### Dependence of the volume per atom of Zn5TeS4 (I-4m2) on biaxial strain in the (001) plane

This search addresses the biaxial strain in the (001) plane at which Zn5TeS4 (I-4m2) attains a volume per atom of 20.906 Å³ (tolerance 0.010 Å³), using VASP at the PBEsol level. The search was confined to the discrete settings 0, +0.5, +1 and +1.5 %.

The first run, at 0 %, gives 20.808 Å³.

Because stretching a crystal usually gives it more volume and the current value was too low, +1 % was chosen for the next run, giving 20.975 Å³.

The target is estimated at roughly +0.59 % by a straight line through the last two points. The calculation is performed at the nearest available setting, +0.5 %, giving 20.900 Å³.

This result is within the tolerance, so the search was concluded.